This search seeks the strain along [001] under uniaxial stress at which the uniaxial stress of HfTiSi2Ge2 (C2) equals -2.19 GPa within 0.50 GPa, computed with r2SCAN in VASP 6.6.1. The accessible settings are restricted to -1.6, -0.8, +0.8 and +1.6 %.

Starting at +0.8 % gives 2.36 GPa. The current value is too high, and more stretching needs more tensile stress. The search therefore moves to -1.6 %, with -4.94 GPa. A straight line through the last two runs reaches the target at about -0.70 %. The nearest available setting, -0.8 %, gives -2.45 GPa. This satisfies the tolerance, and the search is complete after three runs.

The following table collects all runs above, in order of execution.

| strain (%) | uniaxial stress (GPa) |
|---|---|
| 0.8 | 2.36 |
| -1.6 | -4.94 |
| -0.8 | -2.45 |